This search looks for the strain along [001] under uniaxial stress that brings the maximum zone-centre phonon frequency without LO shift of ZrTiPb2O6 (P4mm) to 741.74 cm⁻¹ within 0.40 cm⁻¹. All runs use PBE in Quantum ESPRESSO 7.5. The available settings are -3, -2, -1 and 0 %, and runs at settings in between are not possible.

A first run at 0 % comes out at 744.71 cm⁻¹. Starting from an end setting gave a result that is too high. The search therefore proceeds in the one direction left open, to -1 %, where the result is 741.80 cm⁻¹. With this result inside the tolerance, no further runs are needed.